We search for the biaxial strain in the (0001) plane at which the density of ZnO (wurtzite) reaches 5.62 g/cm³ within 0.01 g/cm³, using AM05 calculations in VASP. The available settings are limited to -1, 0, +1 and +2 %.

The search begins at -1 %, which gives 5.74 g/cm³. The current value is too high. Since stretching a crystal usually lowers its density, the next run uses 0 % and gives 5.67 g/cm³. A linear estimate from the last two runs places the target near +0.7 %. We run the closest available setting, +1 %, and obtain 5.62 g/cm³. The search therefore ends after three runs, since the result falls within the tolerance.